# Strain along [001] under uniaxial stress at which RbF (rock salt) attains the wanted minimum direct gap

Sought is the strain along [001] under uniaxial stress at which RbF (rock salt) has a minimum direct gap of 6.44 eV, within 0.01 eV. Calculations with r2SCAN in Quantum ESPRESSO 7.5 are used. The calculations were based on structures previously relaxed with PBEsol. Runs are restricted to -1, 0, +1 and +2 %, and no other settings can be used.

At 0 %, a value of 6.48 eV is obtained. The value is too high. To find which way to go, a run at +2 % is made, giving 6.39 eV.

From a straight line through the last two results, the target is expected at about +0.9 %. The run at +1 %, the nearest possible, gives 6.44 eV. Since the target is reached within the tolerance, the search is complete.